Calculations with PBEsol in VASP are used to determine the biaxial strain in the (001) plane at which the mean nearest-neighbour distance of HfNiGe (half-Heusler) comes to 2.5043 Å, within a tolerance of 0.0020 Å. For this question we are restricted to runs at -3.6, -2.4, -1.2 and 0 %.

At −1.2 %, the initial run gives a value of 2.4920 Å.

The result up to this point is too low. It is known that stretching a crystal usually moves its atoms apart, so the setting has to be shifted accordingly, and with 0 % the calculation gives 2.5042 Å. This meets the target of 2.5043 Å within the tolerance, and so the search is finished.